This search goes through 12 films with (11-20) faces to find one with an electron affinity of 1.70 eV within 0.10 eV. The calculations use PBE in Quantum ESPRESSO, one crystal at a time. These calculations start from structures that had previously been relaxed with PBEsol.

The table below gives the band gap of the candidates, as obtained in earlier calculations.

```
candidate          crystal structure                    film  band gap (eV)
Al2O3(11-20)                     R-3                   9.6 Å            3.7
AlGaAsP(11-20)                     –  8 Å, As at the surface            1.1
MgZnO2(11-20)                      –  8 Å, Zn at the surface            2.0
AlAs(11-20)                 wurtzite                  10.0 Å            1.5
InTlS2(11-20)                   R-3m                   7.7 Å            1.1
LiYS2(11-20)                    R-3m                   7.7 Å            2.2
ZnCdHgS3(11-20)                 P3m1                   8.0 Å            1.5
Y3Al3Se2O7(11-20)                  –  8 Å, Se at the surface            2.6
AlGaPN(11-20)                      –   8 Å, N at the surface            0.2
CsKBr2(11-20)                      –  7 Å, Cs at the surface            3.8
In2AsP(11-20)                   P3m1                   8.4 Å            1.3
CdHgTeS(11-20)                   R3m                   8.7 Å            0.9
```

The choice of candidates is guided by earlier results for films with (11-20) faces, in which a larger band gap mostly came with a smaller electron affinity.

Starting with AlAs(11-20), we obtain an electron affinity of 3.91 eV. The result lies above the target. We therefore move to a larger band gap and calculate Al2O3(11-20) (3.7 eV), which yields 3.56 eV. That is above the target, so we choose CsKBr2(11-20), whose band gap of 3.8 eV is larger. It gives 1.57 eV. According to the search rule and the results of the three runs made so far, the wanted band gap lies between 3.7 eV and 3.8 eV. None of the crystals not yet tried lies in that range. The search therefore ends without a match, the closest result being that of CsKBr2(11-20) at 1.57 eV.